## A screen of crystals of space group C2 for a chosen band gap

We want to find which of 12 crystals of space group C2 has a band gap of 2.96 eV, within 0.20 eV. We calculate the band gap for one candidate at a time with r2SCAN in VASP. Before these calculations, we relax the crystal structures with PBEsol.

We already know the mean atomic mass of all candidates, as the following table shows.

```
candidate	mean atomic mass (u)
TiWSi2Ge2	72.2
SiO2	20.0
Al2Ga2SbAs3	67.5
Y2NbSbO8	43.4
GeSeS	61.2
Nb2Pb3O8	72.0
LuSc5Ta2O14	44.8
In5Sb2AsN2	92.1
B5Sb2AsN2	40.1
Lu2NbVO8	51.8
YAlSi2O7	25.8
BiSbTe2Se	133.0
```

For crystals of space group C2, earlier results link a higher mean atomic mass to a smaller band gap in most cases, and this guides the choice.

We begin the search with LuSc5Ta2O14. Its band gap comes out as 3.88 eV. To bring the result down, we look for a crystal with a higher mean atomic mass. GeSeS, at 61.2 u, gives 2.01 eV. A straight line through the last two results places the target at a mean atomic mass of about 52.9 u. Of the remaining candidates, Lu2NbVO8 comes closest (51.8 u), and it gives 2.98 eV. The result for Lu2NbVO8, 2.98 eV, meets the target, and we stop after three runs.